The question here is which uniaxial strain along x brings the band gap of TiO2 (anatase) to 2.20 eV within 0.01 eV. It is answered with LDA calculations in the unnamed code. At settings other than -3, -2.4, -1.8, -1.2, -0.6 and 0 %, no runs could be done.

The search begins at 0 %, and the result there is 2.08 eV. With the first run at the limit of the range and its value too low, only the settings on the far side were left to try. −1.2 % came next and gave 2.13 eV. From a straight line through the last two runs, the target should be reached near −2.88 %. The run at −3 %, the nearest available setting, gives 2.20 eV. This meets the target within the tolerance, which ended the search.

The table below lists all runs described above, in the order in which they were made.

| strain (%) | band gap (eV) |
|---|---|
| 0 | 2.08 |
| −1.2 | 2.13 |
| −3 | 2.20 |